Runs with PBE in VASP were made to find the thickness of a film with (100) faces at which FeNi (C2/m) had a density of states near the Fermi level of 1.096 states/eV per atom, within 0.004 states/eV per atom. Only the settings 4.1, 8.2, 12.3 and 16.4 Å were available for the runs.

A first calculation was made at 16.4 Å. The result was 0.986 states/eV per atom. A value that was too low came from the first run, which had used the setting at the end of the range. The search therefore continued with 12.3 Å on the only side left, and this run gave 1.034 states/eV per atom. The direction was right but the distance too short, so 8.2 Å was tried next and gave 1.087 states/eV per atom. Since the last step had not gone far enough, the next run went on to 4.1 Å. It gave 1.098 states/eV per atom. The tolerance was met at this point, and the search ended.